Finding a crystal with a target formation energy among crystals of space group P4/mmm

In this example we have 10 crystals of space group P4/mmm and want to find one whose formation energy is −0.3547 eV/atom, within 0.0800 eV/atom. The formation energy is calculated for one candidate at a time, using PET-MAD-S 1.6 in UPET 0.3.1.

Before calculating anything, we collect the known mean atomic mass of every candidate in a table.

| candidate | mean atomic mass (u) |
|---|---|
| BaHfZn2 | 111.6 |
| ZrVCN | 42.0 |
| ZnCd2Br4F2 | 72.0 |
| HfTeF2 | 86.0 |
| Zr3HfC4 | 62.5 |
| TaSF2 | 62.8 |
| CsWN2F | 72.8 |
| TaAlRu2 | 102.5 |
| NbRh | 97.9 |
| Pb2SbBr | 154.0 |

We can let earlier results guide the search. Among crystals of space group P4/mmm, those with a higher mean atomic mass have mostly also shown a higher formation energy. Our first choice is HfTeF2. Its formation energy turns out to be −2.6650 eV/atom. To bring the value up toward the target, we pick a crystal with a higher mean atomic mass, namely Pb2SbBr with 154.0 u. It yields −0.3287 eV/atom. Since this result falls within the tolerance, we have found the crystal that matches −0.3547 eV/atom, after two runs.